This section asks which strain along [11-20] under uniaxial stress gives AlGa2InO6 (R3) a mean nearest-neighbour distance of 1.928 Å, within 0.001 Å, and answers it with PBEsol calculations in VASP 6.6.1. Calculations can be done at -3, -2, -1 and 0 % and at no other setting.

The first run, at 0 %, gives 1.932 Å. It is known that stretching a crystal usually moves its atoms apart. With the current value too high, the search continues at −2 %, which yields 1.921 Å. A straight line through the two latest results crosses the target near −0.7 %. The closest available setting is −1 %, and it yields 1.926 Å. Since −1 % and 0 % are neighbours and their results bracket 1.928 Å without either falling within the tolerance, the search stops here. Of the two, −1 % is closer, at 1.926 Å, and a straight line between them meets the target at about −0.7 %.